## Finding a suitable surface energy among films with (001) faces

The task is to find, among 12 films with (001) faces, a crystal whose surface energy is 1.735 J/m², to within 0.090 J/m². Each candidate is calculated in turn with rev-vdW-DF2 in CP2K 2026.2. We begin with what is already known. Earlier calculations provide the mean nearest-neighbour distance for every candidate, and these values are collected here.

```
candidate        crystal structure    film  mean nearest-neighbour distance (Å)
Zr2HfN3(001)                I4/mmm  20.6 Å                                2.244
ZrHfN2(001)               I4_1/amd   4.6 Å                                2.198
ZrN(001)                 rock salt   4.6 Å                                2.232
IrGe(001)                     Pnma   9.4 Å                                2.491
ZrTi2N3(001)                  Immm   9.3 Å                                2.104
ScN(001)                 rock salt   6.8 Å                                2.194
PdSn(001)                     Pnma  12.6 Å                                2.715
WSi2(001)                   I4/mmm   3.9 Å                                2.550
CuAgAu2Sn2(001)               Immm  20.3 Å                                2.788
Sr2PdO3(001)                  Immm   6.4 Å                                2.224
RuGe(001)                    P2_13   4.9 Å                                2.421
HfTiN2(001)                   Pmmn  12.5 Å                                2.132
```

In earlier results for films with (001) faces, the mean nearest-neighbour distance and the surface energy have mostly moved in opposite directions, so that a larger mean nearest-neighbour distance usually means a lower surface energy. We follow this pattern when choosing the next candidate.

We begin with ZrHfN2(001). Its surface energy comes out as 1.875 J/m². Too high. ZrN(001), with a larger mean nearest-neighbour distance of 2.232 Å, comes next. It yields 1.757 J/m². That is close enough to 1.735 J/m², and the search ends with this crystal.